This search looks for the thickness of a film with (110) faces at which the surface energy of WSiGe (I4mm) equals 1.88 J/m², to within 0.01 J/m². All runs are done with PBE in CP2K. Only 4.6, 7, 9.3 and 11.6 Å are possible as settings for the runs.

Starting at 7 Å, the calculation gives 1.93 J/m². That is too high. One run does not show which way to go, so a second run is made at 11.6 Å. It gives 1.97 J/m². This went the wrong way. The search turns to the other side, at 4.6 Å, which gives 1.88 J/m². That lies within the tolerance around the target of 1.88 J/m². The search stops here.